## Ga4GeSb2Te (I-42m): determination of the share of Ga replaced by Al required for a specified maximum zone-centre vibration frequency

At what share of Ga replaced by Al does Ga4GeSb2Te (I-42m) have a maximum zone-centre vibration frequency of 306.6 cm⁻¹, within 0.7 cm⁻¹? This is determined by calculation, using MACE-MPA-0 in MACE 0.3.16. Calculations can only be run at the following settings: 0, 25, 50, 75 and 100 %.

We began at 75 %, which gives 308.5 cm⁻¹. This is too high, and a single run does not show which way to go, so a second run was made at 25 %. It gives 304.0 cm⁻¹.

On a linear estimate the target lies at roughly 54 %, so the next run was at 50 %. It gives 306.8 cm⁻¹. This meets the target of 306.6 cm⁻¹ within tolerance. The search is complete after three runs.

All calculations referred to above are set out below in the order performed.

```
share replaced (%),max. vibration at Γ (cm⁻¹)
75,308.5
25,304.0
50,306.8
```